The task is to find, among 16 crystals of space group I-42m, a crystal whose mean nearest-neighbour distance is 2.40 Å, with a tolerance of 0.03 Å. Each candidate is calculated in turn using PET-OMAD-S+D3(BJ) in UPET.

The mean atomic mass of each candidate is known already. The values are these:

| candidate | mean atomic mass (u) |
|---|---|
| NaInCd2Se4 | 84.8 |
| ZnIn2SnSb4 | 112.6 |
| Na3VO4 | 23.0 |
| InCd2AuSe4 | 106.6 |
| Cu2WS4 | 62.7 |
| InCd2AgSe4 | 95.4 |
| LiInCd2Se4 | 82.8 |
| ZnIn2Se4 | 87.3 |
| MgCu2SnSe4 | 73.2 |
| Hf3TiO8 | 59.3 |
| In4GeSb2Te | 112.9 |
| TiSn3O8 | 44.3 |
| Zr2HfTiO8 | 44.7 |
| Ga4As2PN | 59.2 |
| CdCu2SnSe4 | 84.3 |
| InCd2CuSe4 | 89.9 |

Earlier results for crystals of space group I-42m show that those with a higher mean atomic mass mostly have a larger mean nearest-neighbour distance. This guides the choice of the next candidate. Starting with NaInCd2Se4, we obtain a mean nearest-neighbour distance of 2.60 Å. That is too high, so the next candidate is a crystal with a lower mean atomic mass: Cu2WS4, whose mean atomic mass is 62.7 u. It gives 2.24 Å. From the last two results, a straight line suggests a mean atomic mass of about 72.5 u. The remaining candidate closest to this is MgCu2SnSe4 (73.2 u), giving 2.41 Å. This crystal meets the requirement, and the search is complete.